### Dependence of the volume per atom of AlGa7As5P3 (Pm) on biaxial strain in the (001) plane

This section determines the biaxial strain in the (001) plane required for AlGa7As5P3 (Pm) to reach a volume per atom of 22.09 Å³ within 0.07 Å³. All runs were performed in UPET 0.3.1 at the PET-OMAD-S level. Runs can be carried out at -2, -1, 0, +1 and +2 % and at no other settings.

Starting at 0 % gave 21.73 Å³. It is known that stretching a crystal usually gives it more volume. Because the current value is too low, +2 % was chosen next, and it yielded 22.39 Å³. Joining the last two results by a straight line puts the target at roughly +1.1 %. At +1 %, the nearest available setting, the result was 22.05 Å³. With this result inside the tolerance, the search was concluded after three runs.